To locate the biaxial strain in the (0001) plane that brings the volume per atom of MoTeS (P-3m1) to 20.9 Å³ (tolerance 0.1 Å³), we carried out a series of LDA calculations with CP2K 2026.2. Calculations are available only at the following settings: -0.8, 0, +0.8 and +1.6 %.

The first run, at 0 %, gives 20.6 Å³. Because stretching a crystal usually gives it more volume, a value that is too low indicates on which side the target lies. The next run was therefore made at +0.8 % and yielded 20.9 Å³. This agrees with the target of 20.9 Å³ within the tolerance, and the search ends after two runs.